**On the number of layers required for a given minimum direct gap of CdCl2 (R-3m)**

For CdCl2 (R-3m), the number of layers is sought at which the minimum direct gap comes to 3.24 eV, within 0.02 eV. Each run is a calculation with LDA in PySCF 2.15.1. The geometries were not optimised in this step, having previously been relaxed with PBE+D3(BJ). The set of settings at which calculations were possible is limited to 1, 2, 3 and 5 layers.

A first run is made at 2 layers, giving 3.43 eV.

As the value is too high and the direction of change is not yet known, a further calculation is performed at 3 layers. It gives 3.32 eV.

The direction was correct but the step too small. A further run at 5 layers yields 3.24 eV.

The target is thus reached within the tolerance, and the search ends here.